This search covers 11 crystals that contain zirconium. The target is an effective hole mass of 1.190 mₑ, within 0.060 mₑ, calculated with PBEsol in VASP 6.6.1 for one candidate at a time. Earlier calculations give the band gap of each candidate, listed below.

\begin{tabular}{lrr}
\hline
candidate & structure & band gap (eV) \\
\hline
Zr2SnPbO8 & Cmm2 & 1.4 \\
Sr3ZrTi2O9 & P-3m1 & 2.2 \\
ZrHf3Ni4Sn4 & P-43m & 0.4 \\
Zr4TiSn3O16 & Pmm2 & 1.9 \\
Zr3SnO4F6 & Fm-3m & 2.1 \\
Zr2NiPtSn2 & R3m & 0.7 \\
ZrWH2O6 & R-3 & 2.1 \\
BaZrSi2O7 & Imma & 2.1 \\
Zr2Si3GeO12 & P2 & 4.3 \\
KLaZrSnO6 & P-42\_1m & 2.9 \\
ZrCoAs & half-Heusler & 1.2 \\
\hline
\end{tabular}

Within crystals that contain zirconium, earlier data show that crystals with a larger band gap mostly also have a larger effective hole mass. This is used to direct the search.

The first candidate is BaZrSi2O7, whose effective hole mass comes out as 1.076 mₑ.

Since the result is too low, Sr3ZrTi2O9 is chosen next for its larger band gap of 2.2 eV. The result is 1.164 mₑ.

With the target at 1.190 mₑ, this result is close enough, and the search concludes with this crystal.